# Adjusting the pressure to give TiSnPb2O6 (P4/mmm) a chosen mean nearest-neighbour distance

Here I looked for the pressure that gives TiSnPb2O6 (P4/mmm) a mean nearest-neighbour distance of 2.1225 Å, allowing a deviation of 0.0020 Å. All runs used PBEsol in VASP 6.6.1. One thing to be aware of is that the setting cannot be varied freely. Runs are possible at 0, 4, 8 and 12 GPa and at no other values.

I started at 12 GPa, which gives 2.0972 Å. The current result is too low, and pressure usually brings the atoms closer together. Putting those two together, the next setting to try was 8 GPa. It gave 2.1099 Å. Drawing a straight line through the last two results puts the target at roughly 4.0 GPa. The closest setting I could use is 4 GPa, and it gives 2.1237 Å. That is within the tolerance, so the search stops here.